Matching a set value of transverse speed of sound in a screen of crystals that contain oxygen

The question addressed was which of 9 crystals that contain oxygen attains a transverse speed of sound of 1.875 km/s, within 0.100 km/s. The transverse speed of sound was calculated successively for single candidates, using r2SCAN+SOC with the unnamed plane-wave code.

The following table lists the candidates together with their known mean atomic mass.

\begin{tabular}{lrr}
\hline
candidate & structure & mean atomic mass (u) \\
\hline
WO3 & ReO3 type & 57.96 \\
SrTaNO2 & Pmc2\_1 & 62.91 \\
TiSiO4 & C2 & 23.32 \\
SrTaNO2 & C2/m & 62.91 \\
ReO3 & ReO3 type & 58.55 \\
TcO3 & ReO3 type & 36.25 \\
SrBiIO2 & Cmcm & 91.10 \\
SrBiBrO2 & Cmcm & 81.70 \\
MoO3 & ReO3 type & 35.99 \\
\hline
\end{tabular}

The selection is guided by earlier results for crystals that contain oxygen, in which a higher mean atomic mass mostly went with a lower transverse speed of sound.

The search was started with SrTaNO2 (Pmc2_1). Its transverse speed of sound was found to be 3.497 km/s. Since the last result was too high, a candidate with a higher mean atomic mass was taken. For SrBiIO2 (91.10 u), 1.869 km/s was obtained. The target of 1.875 km/s is thus met within the tolerance, and the search is concluded after two runs.